Using PBEsol in VASP, candidates among 13 crystals that contain titanium are calculated one by one until one has a mean nearest-neighbour distance within 0.030 Å of 2.531 Å.

Known in advance is the mean atomic mass of every candidate:

\begin{tabular}{lr}
\hline
candidate & mean atomic mass (u) \\
\hline
Ti2Pt2SiGe (P-4m2) & 97.8 \\
BaCaTiO4 (I4mm) & 41.3 \\
TiCuSb (P6\_3/mmc) & 77.7 \\
Ti6Ni16Ge7 (Fm-3m) & 59.8 \\
TiNbMoC2 (R3m) & 52.1 \\
Ca2Ti2MnO8 (C2/m) & 27.6 \\
Sr2TiFeO6 (P4/mmm) & 37.5 \\
TiO2 (Pbca) & 26.6 \\
TiFeSb (half-Heusler) & 75.2 \\
TiVSi (R3m) & 42.3 \\
Hf2TiSi3O12 (P2) & 37.8 \\
Ca3HfTiO7 (I4mm) & 38.2 \\
ZrTiCd2O6 (P4/mmm) & 46.0 \\
\hline
\end{tabular}

For crystals that contain titanium, earlier results suggest that a higher mean atomic mass mostly comes with a larger mean nearest-neighbour distance. The candidates are picked with this in mind.

The search begins with TiO2, which gives 1.879 Å. Since the value is too low, the search moves to a higher mean atomic mass. The choice is TiFeSb (75.2 u), which gives 2.543 Å. That matches the target of 2.531 Å, and the search stops after two runs.